We want the pressure at which Sb2O5 (P2_1/c) has a mean nearest-neighbour distance of 1.9322 Å, to within 0.0009 Å. The runs use r2SCAN in VASP 6.6.1. The available settings are 0, 2.5, 5 and 10 GPa. There are no runs at any other setting.

The first run is at 0 GPa and gives 1.9424 Å.

We know that pressure usually brings the atoms closer together. With the current value too high, that points to 2.5 GPa, and the run there gives 1.9372 Å.

A linear estimate from the last two runs gives about 4.9 GPa. The closest available setting is 5 GPa, and it gives 1.9324 Å.

That is within the tolerance, so the search stops here.